# Screening crystals that contain gallium by band gap

The band gap should be 0.79 eV, within 0.10 eV. Candidates: 14 crystals that contain gallium, calculated in turn with BEEF-vdW in VASP 6.6.1.

From earlier calculations, the formation energy of each candidate is known:

| candidate | structure | formation energy (eV/atom) |
|---|---|---|
| Ga2Fe2S5 | P-3m1 | -0.4824 |
| GaNi5As | P4/mmm | -0.2804 |
| LiGaS2 | I-42d | -1.1218 |
| MnGa4Ir3 | Im-3m | -0.2734 |
| GaCuS2 | I-42d | -0.6363 |
| Ga5Sb2As3 | Imm2 | -0.2594 |
| Ga2CuAgTe2SeS | P1 | -0.3719 |
| AlGaIn2As4 | P-4m2 | -0.2934 |
| AlGaIn2Te4 | I-42m | -0.3703 |
| NbGaO4 | C2/m | -2.3778 |
| GaFeCo2 | Heusler | -0.2303 |
| LaGaO3 | cubic perovskite | -2.6800 |
| Ga4SbP3 | P6_3mc | -0.3102 |
| GaO | I4/mmm | -1.5430 |

Among crystals that contain gallium, a higher formation energy has mostly gone with a smaller band gap in earlier results. The search uses this to pick candidates. The search starts at Ga4SbP3, which gives a band gap of 0.51 eV. Below target. Next is Ga2Fe2S5, with a lower formation energy of -0.4824 eV/atom: 0.00 eV. Ga2Fe2S5 does not follow the trend in formation energy and moves away from the target. Proceeding with the remaining candidates. To bring the value up, LiGaS2 is chosen for its lower formation energy (-1.1218 eV/atom). Result: 3.00 eV. From the last two results on a straight line, the target lies at about -0.6508 eV/atom in formation energy. The run on GaCuS2 (-0.6363 eV/atom) gives 0.73 eV. The result is close enough to 0.79 eV, and the search ends with this crystal.